TiZnO3 (R-3): adjusting biaxial strain in the (11-20) plane to reach a given volume per atom

At what biaxial strain in the (11-20) plane does the volume per atom of TiZnO3 (R-3) reach 10.376 Å³, within 0.030 Å³? We answer this with PBEsol calculations in Quantum ESPRESSO 7.5. The settings open to us are limited to -2.4, -1.2, 0, +1.2 and +2.4 %.

Starting at 0 %, we obtain 10.233 Å³. The value so far is too low. Since stretching a crystal usually gives it more volume, the next run uses +2.4 %, which gives 10.519 Å³. The last two points, joined by a straight line, meet the target at about +1.2 %. We used +1.2 %, the nearest setting, which gives 10.373 Å³. That is within the tolerance of the target, so the search stops here.